Which of these 11 crystals of four elements has a band gap of 2.705 eV, within 0.100 eV? We find out by calculating band gap for one candidate after another with G0W0@PBE in VASP 6.6.1. For the structures, we started from ones relaxed with r2SCAN.

What we do know up front is the mean atomic mass of every candidate:

| candidate | mean atomic mass (u) |
|---|---|
| Zn2BeSe2S (P3m1) | 55.0 |
| CaHfAl2O6 (P4/mmm) | 36.9 |
| TaSn2BiO6 (R-3) | 72.3 |
| Li2ScBiS4 (C2/m) | 49.5 |
| Ba2TiSnO6 (Fm-3m) | 53.7 |
| NaTl2RhF6 (Fm-3m) | 64.9 |
| Mg2Hg2SeS3 (P3m1) | 78.1 |
| Sr2H3NO6 (P-62m) | 24.0 |
| MgZn2Se2S (P3m1) | 57.5 |
| La2BeSb2Te (P-6m2) | 109.7 |
| AlIn2AsP2 (P3m1) | 65.6 |

Earlier results for crystals of four elements show that those with a higher mean atomic mass mostly have a smaller band gap. We can use that to guide the choice.

1. Starting with Ba2TiSnO6, the result is 4.550 eV.
2. Too high. Next is TaSn2BiO6, whose mean atomic mass is higher at 72.3 u, and it gives 2.524 eV.
3. From a straight line through the last two results, the target sits at about 70.6 u in mean atomic mass. Nearest of the remaining candidates is AlIn2AsP2 (65.6 u), which gives 1.264 eV.
4. So AlIn2AsP2 took us further from the target, even though mean atomic mass said otherwise. Mean atomic mass is only a rough guide, and the search continues. Since the result is below the target, we pick Zn2BeSe2S with its lower mean atomic mass of 55.0 u. That gives 3.026 eV.
5. A straight line through the last two results puts the target at a mean atomic mass of about 56.9 u. The closest remaining candidate is MgZn2Se2S, at 57.5 u, and it gives 2.724 eV.

That's within the tolerance of the target, so we have found our crystal.